**Target formation energy: candidates from crystals that contain gallium**

The question is which of 14 crystals that contain gallium has a formation energy of −2.2654 eV/atom, to within 0.1000 eV/atom. The formation energy is calculated for one candidate at a time with PBE in SIESTA. For each candidate, the volume per atom from previous calculations is listed below.

```
candidate             structure  volume per atom (Å³)
Sc3AlGa2N6                   Cm                12.944
GaBi3Br3                  Pm-3m                33.675
Zn3GaInO6                   R3m                12.366
Ga5InP6                      Cm                22.196
GaInSe3                    C2/m                26.354
Ga4In4Sb3As5               P3m1                29.564
GaBSbAs                    P3m1                21.646
Zn4GaInOs2                 R-3m                15.185
Mg3GaInO6                   R3m                12.413
Ga2Cd3O6                    R3m                13.869
GaAuS2                     P3m1                22.667
Al4GaIn2As6P                 Cm                24.966
Ga4In4SbAs5P2              Fmm2                26.922
LaGaO3         cubic perovskite                12.139
```

Previous results suggest that, for crystals that contain gallium, the formation energy is mostly higher where the volume per atom is larger. Candidates are picked with this in mind. Starting with Ga4In4SbAs5P2: −0.2558 eV/atom. Above target, hence a candidate with a smaller volume per atom: LaGaO3, with 12.139 Å³, giving −2.6520 eV/atom. On a straight line through the last two results, the target would lie at a volume per atom of roughly 14.524 Å³. Among the remaining candidates Ga2Cd3O6 comes closest, with 13.869 Å³. It gives −1.3983 eV/atom. By a linear estimate the target sits at a volume per atom of about 12.672 Å³, so the next candidate is Mg3GaInO6, with 12.413 Å³, the nearest of those left. Result: −2.2445 eV/atom. This crystal meets the target of −2.2654 eV/atom, so no further candidates need checking.